### A search of crystals that contain hafnium for a specified band gap

Using PBEsol in VASP, the band gap is calculated for one candidate after another, in order to find which of 11 crystals that contain hafnium reaches 0.62 eV within 0.06 eV. The values of mean nearest-neighbour distance from earlier calculations are collected in the following table.

```
candidate	structure	mean nearest-neighbour distance (Å)
HfC	zinc blende	2.163
Hf3VC2N2	P3m1	2.233
HfTi2SiO8	Pmmm	1.904
HfTiTaCo9	P4mm	2.502
Zr2HfPdSi4	Pm	2.538
HfSn3Se8	R-3m	2.689
ZrHfSiO6	P3m1	1.994
BaSc2HfO6	P4/mmm	2.128
Zr7HfC2N6	Pm	2.270
HfGe2SnO6	I4/m	2.118
ZrHf2TiS8	I-4	2.413
```

The choice is guided by earlier results for crystals that contain hafnium: where the mean nearest-neighbour distance is larger, the band gap mostly takes a smaller value. For HfTi2SiO8, the first candidate, the calculation gives 1.30 eV. The value is too high. Taking HfGe2SnO6 next, whose mean nearest-neighbour distance is 2.118 Å and thus larger, gives 1.48 eV. The result for HfGe2SnO6 moved away from the target, contrary to the rule of thumb. The mean nearest-neighbour distance is therefore not all that determines the result. The search continues. Since the value is too high, a candidate with a larger mean nearest-neighbour distance is chosen, namely ZrHf2TiS8 (2.413 Å). The calculation gives 0.64 eV. This crystal is therefore the one sought, and the search ends.